Finding the biaxial strain in the (001) plane that gives SiO2 (Ima2) a chosen density

For SiO2 (Ima2), I searched for the biaxial strain in the (001) plane that gives a density of 1.908 g/cm³ within 0.009 g/cm³, using calculations with WC in SIESTA. The settings available to me were -1, 0, +1 and +2 %, and no others.

The first calculation was at 0 %, and the result was 1.925 g/cm³.

The value so far was too high. Since stretching a crystal usually lowers its density, I moved to +1 %, which gave 1.881 g/cm³. I found no setting that works. The neighbouring settings 0 % and +1 % give results on either side of 1.908 g/cm³, yet both are outside the tolerance. Of the two, 0 % comes closest with 1.925 g/cm³, and a linear estimate puts the target at about +0.4 %.